Which of 12 crystals that contain cadmium has a volume per atom of 10.65 Å³, within 0.20 Å³, is determined by calculating the volume per atom of one candidate at a time with PBE+U in VASP.

For each candidate, the mean atomic mass is known in advance. The values are as follows.

```
candidate    structure  mean atomic mass (u)
CdNi3Sn4O12       Im-3                  47.8
LiMnCdF6          C2/c                  32.0
Cr2CdNiO6           P1                  37.1
TlCdFeF6         P-31c                  54.1
Cr6Cd4O13        I-43m                  42.2
Cs4CdNi3F12       R-3m                  52.4
CdCoC2O6           R-3                  29.1
La2VCdO6        P2_1/c                  53.7
Cr2CdO4         spinel                  40.1
MnCd4O5           C2/m                  58.5
Mg2V2CdO8       P2_1/c                  30.1
BeCdF4            Cmmm                  32.9
```

Within crystals that contain cadmium, earlier results associate a higher mean atomic mass mostly with a larger volume per atom, which guides the choice. The first calculation, for LiMnCdF6, gives 12.83 Å³. The result is too high. The next candidate therefore has a lower mean atomic mass: CdCoC2O6, at 29.1 u, which gives 10.79 Å³. The result agrees with the target of 10.65 Å³ within the tolerance, and this crystal is therefore the one that was sought.